Finding a target mean nearest-neighbour distance among crystals of space group P2_13

The aim was to find, among 14 crystals of space group P2_13, one whose mean nearest-neighbour distance is 2.274 Å to within 0.010 Å. I used SevenNet-0 in SevenNet and calculated one candidate at a time.

Below, each candidate is listed with its known mean atomic mass.

```
candidate  mean atomic mass (u)
MnSi                       41.5
CoGe                       65.8
RhGe                       87.8
CoSi                       43.5
AlPt                      111.0
NiSi                       43.4
PtSi                      111.6
OsSi                      109.2
PdSi                       67.3
PtBiTe                    177.2
AlNi                       42.8
HfSO                       75.5
FeGe                       64.2
CrGe                       62.3
```

I relied on a trend seen in earlier results for crystals of space group P2_13: where the mean atomic mass is higher, the mean nearest-neighbour distance is mostly larger as well.

I started with AlNi, which gives 2.443 Å. The result lies above the target, so the next candidate was MnSi, with a lower mean atomic mass of 41.5 u. Its result is 2.278 Å. This is the crystal sought, with a value that matches 2.274 Å within the tolerance.